The biaxial strain in the (001) plane is to be found at which Hf4TiN5 (I4/mmm) has a volume per atom of 10.909 Å³, within 0.010 Å³. Calculations are done with LDA in SIESTA. The available settings are limited to -0.5, 0, +0.5 and +1 %.

The search begins at -0.5 %, which gives 10.737 Å³. So far the result is too low. It is known that stretching a crystal usually gives it more volume. The next setting was therefore 0 %, which gave 10.822 Å³. The last two runs, joined by a straight line, point to about +0.51 %. At +0.5 %, the nearest available, 10.911 Å³ is obtained. The target is reached within the tolerance, and the search is stopped.